## Control of electronic permittivity in SrSnO3 (Imma) by biaxial strain in the (001) plane

The task is to determine the biaxial strain in the (001) plane at which the electronic permittivity of SrSnO3 (Imma) reaches 4.370, within 0.006. This is addressed by calculations with PBEsol in VASP. Calculations are available only at the following settings: -4.5, -3, -1.5 and 0 %.

The first run, at 0 %, gives 4.429.

The first run used the setting at one end of the available range, and its result was too high. Only settings on one side therefore remain, and the next run uses -1.5 %. It gives 4.369.

This satisfies the tolerance, and the search is concluded.